### Finding the biaxial strain in the (001) plane that gives Cs2TlBiBr6 (Fm-3m) a target density

The question addressed here is what biaxial strain in the (001) plane gives Cs2TlBiBr6 (Fm-3m) a density of 4.459 g/cm³, to within 0.009 g/cm³. Each step is a calculation with PBE, carried out in VASP 6.6.1. The available settings are limited to -2.25, -1.5, -0.75 and 0 %.

A first calculation at 0 % returns 4.349 g/cm³. The value so far is too low. Since stretching a crystal usually lowers its density, the next run used -1.5 %, which gave 4.462 g/cm³. This meets the target within the tolerance, and the search finished after two runs. An interpolation between the calculated points places exactly 4.459 g/cm³ at about -1.460 %.